The Debye temperature of crystals of space group P3m1: a targeted search

We look for a crystal among 13 crystals of space group P3m1 whose Debye temperature is 447 K, to within 10 K. Each candidate is calculated separately with MACE-MPA-0+D3(BJ), using MACE.

Previous calculations provide the volume per atom of all candidates, and we summarise them in the table that follows.

\begin{tabular}{lr}
\hline
candidate & volume per atom (Å³) \\
\hline
GaAlP2 & 20.35 \\
GaAlN2 & 10.96 \\
Mg3Zn2CdS6 & 21.86 \\
Mg2ZnTe2S & 28.52 \\
In6SbAs5 & 29.71 \\
In4SbAs2P & 29.38 \\
CdHgSeS & 27.44 \\
Zn3Hg3Te5Se & 30.86 \\
Mg3Cd3Se5S & 26.90 \\
Cd4Hg2SeS5 & 26.16 \\
Hg3SeS2 & 27.25 \\
AlAgTe2 & 26.34 \\
Al3AsP2 & 20.93 \\
\hline
\end{tabular}

Previous results for crystals of space group P3m1 suggest a rule we can use here: a larger volume per atom mostly comes with a lower Debye temperature. We pick candidates accordingly. The first candidate is AlAgTe2. Its Debye temperature comes out as 132 K. Too low. The next candidate should have a smaller volume per atom, so we take GaAlP2, whose volume per atom is 20.35 Å³. Result: 444 K. That meets the target of 447 K, so the search stops with this crystal.